# Band gap of BN (P6_3/mmc) tuned by strain along [11-20] under uniaxial stress

Aim of this series: the strain along [11-20] under uniaxial stress giving BN (P6_3/mmc) a band gap of 5.047 eV within 0.008 eV, found from runs with G0W0@PBE in VASP. Before these runs, the structures had been relaxed using rev-vdW-DF2. The runs were limited to -2, -1, 0, +1 and +2 %. No other settings were possible.

Run 1 was made at 0 % and gave 5.090 eV. Since the value was too high and one run gave no direction, the next run was placed at +2 %. Result: 4.991 eV. A straight line through the last two runs reached the target at about +0.9 %. The nearest available setting was +1 %, which gave 5.043 eV. This result was close enough to the target of 5.047 eV, within the tolerance, and the search was finished.